## Selecting from crystals that contain silicon by minimum direct gap

The target is a minimum direct gap of 1.5 eV, with a tolerance of 0.1 eV. We compute candidates from 8 crystals that contain silicon one after the other, using PBE+D3 in Quantum ESPRESSO 7.5. We first relax all structures with PBE and then run the calculations on them. Each candidate comes with a known mean atomic mass, as listed here:

```
candidate    structure  mean atomic mass (u)
MgSiAs2         Pna2_1                    51
SiGeO4            Cmmm                    27
MgSiP2          Pna2_1                    29
SiO2          I4_1/amd                    20
SiSn3O8           P3m1                    43
SiC        zinc blende                    20
SnSiO4             I-4                    35
MgSiN2          Pna2_1                    20
```

Among crystals that contain silicon, a higher mean atomic mass has mostly gone together with a smaller minimum direct gap in earlier results, and the search makes use of this.

Candidate one is MgSiP2, which yields 2.0 eV. The result lies above the target. We move to a higher mean atomic mass and choose SnSiO4 (35 u), which yields 3.4 eV. The rule of thumb fails for SnSiO4, so more than the mean atomic mass matters here. We go on with the search. Since the result is too high, we go to a higher mean atomic mass: MgSiAs2, at 51 u, gives 1.5 eV. That is within the tolerance, so the search has found its crystal.